Selecting crystals of three elements by their band gap

Among 11 crystals of three elements, we searched for one with a band gap of 1.51 eV to within 0.08 eV. Each candidate was calculated in turn with G0W0@PBEsol as implemented in VASP 6.6.1. Structural relaxation was carried out earlier with a separate method, PBE+D3(BJ). For all candidates, the mean atomic mass is known in advance, as listed below.

```
candidate  structure  mean atomic mass (u)
SnSO           P-4m2                    56
Ga2TeSe          R3m                    87
Mg2AsI           R3m                    63
Au2BrCl        I-4m2                   127
Sn2SeS3           Pm                    69
LiNO3            R3m                    14
NbSe2Br2        C2/m                    82
W2Te3Se         P3m1                   138
WMo3S8         P-6m2                    61
AuHO            Aem2                    71
Ge2CO2         I-4m2                    38
```

Earlier results for crystals of three elements show that those with a higher mean atomic mass mostly have a smaller band gap. This trend guides the choice of candidates. The first calculation, for Ge2CO2, gave 2.84 eV. Since the value was above the target, we chose a crystal with a higher mean atomic mass. The choice was Sn2SeS3, at 69 u, which gave 1.54 eV. It is therefore the crystal that was looked for. The search required two runs.